Finding the biaxial strain in the (100) plane that gives AlCu6Ge (Pmm2) the wanted in-plane stress

We look for the biaxial strain in the (100) plane that gives AlCu6Ge (Pmm2) an in-plane stress of -2.590 GPa, within 0.500 GPa, using r2SCAN calculations in the unnamed plane-wave code. You may choose from -2, -1, +1 and +2 %, and no other settings are possible.

Starting at +1 %, the result is 2.490 GPa.

So far the result is too high, and it is known that more stretching needs more tensile stress. The search therefore continues with -1 % and obtains -2.923 GPa.

Since this is within the tolerance, no further runs are needed. In total the search took two runs.

If one interpolates between the runs, -2.590 GPa itself falls at about -0.88 %.